### The strain along [001] under uniaxial stress at which Sb4Te3S3 (C2/m) reaches a target uniaxial stress

At which strain along [001] under uniaxial stress does the uniaxial stress of Sb4Te3S3 (C2/m) come to 0.57 GPa, within 0.10 GPa? We determine this with PBE+D3(BJ) in VASP 6.6.1. The available settings are -2.4, -1.2, +1.2 and +2.4 %, and no others.

We start at −2.4 % and obtain −1.24 GPa. The current result is too low. It is known that more stretching needs more tensile stress. The search accordingly steps to +1.2 %, where the value becomes 0.63 GPa.

This lies within the tolerance of the target, so the search ends. By interpolation, we estimate that exactly 0.57 GPa lies at about +1.08 %.